Calculations with RPBE, run in VASP 6.6.1, were set up to find the thickness of a film with (110) faces at which the band gap of GaAs (zinc blende) reached 0.807 eV, give or take 0.010 eV. The calculations started from structures that had already been relaxed with PBEsol. Only a fixed set of settings was available for the simulations: 6, 10.1, 14.1 and 18.1 Å.

At 6 Å, the starting point, the result was 0.258 eV. Since the first run, at one end of the settings, had landed too low, the remaining candidates all lay on one side of it. The calculation at 10.1 Å followed and returned 0.806 eV. The value was within the tolerance of the target, which ended the search after two runs.